To find the biaxial strain in the (100) plane at which Zr2TiMoN4 (P2/m) has a mean nearest-neighbour distance of 2.198 Å (within 0.002 Å), I ran PET-MAD-S 1.6 calculations in UPET 0.3.1. We can run the calculations at -1.5, 0, +1.5 and +3 % and at no other setting.

At 0 %, the first calculation gives 2.186 Å. So far the value is too low. The next setting follows from the fact that stretching a crystal usually moves its atoms apart, which points to +3 %. Its result is 2.213 Å. The straight line through the two most recent points crosses the target at about +1.3 %. Running at +1.5 %, the nearest option, gives 2.199 Å. With this result inside the tolerance, the search is complete after three runs.

The table below lists every run from the steps above in chronological order.

| strain (%) | mean nearest-neighbour distance (Å) |
|---|---|
| 0 | 2.186 |
| 3 | 2.213 |
| 1.5 | 2.199 |